# Screening of crystals of three elements for a chosen formation energy

Among 12 crystals of three elements, I searched for one whose formation energy is −0.556 eV/atom to within 0.060 eV/atom. Each candidate was calculated separately with PBE in SIESTA.

For every candidate, the mean atomic mass was known beforehand. It is listed below.

| candidate | structure | mean atomic mass (u) |
|---|---|---|
| LiAuSn | P6_3/mmc | 107.5 |
| CsFeTe2 | C2/c | 111.0 |
| NbAl2Ni | I-4m2 | 51.4 |
| GePbSe4 | Cmmm | 99.3 |
| Ta5MoC6 | P-3m1 | 89.4 |
| Mg4CuS5 | I4/mmm | 32.1 |
| Zn2BeO3 | Imm2 | 31.3 |
| Zr4CN3 | C2/m | 52.4 |
| MnCdO2 | Pmmm | 49.8 |
| Na2MoO4 | spinel | 29.4 |
| NbSiN2 | P3m1 | 37.3 |
| InPt5As | P4/mmm | 166.4 |

Among crystals of three elements, earlier results indicate that a higher mean atomic mass usually comes with a higher formation energy. This tells me which candidate to try. I began with NbSiN2, whose formation energy I calculated as −0.871 eV/atom. The result is below the target. Next came Zr4CN3, with a higher mean atomic mass of 52.4 u, which gave −1.753 eV/atom. Against the rule of thumb, Zr4CN3 moved away from the target. Since the mean atomic mass does not decide everything, I carried on. To bring the value up, I picked CsFeTe2, with a higher mean atomic mass (111.0 u), and got −0.556 eV/atom. That matches the target of −0.556 eV/atom within the tolerance, so this is the crystal I was after.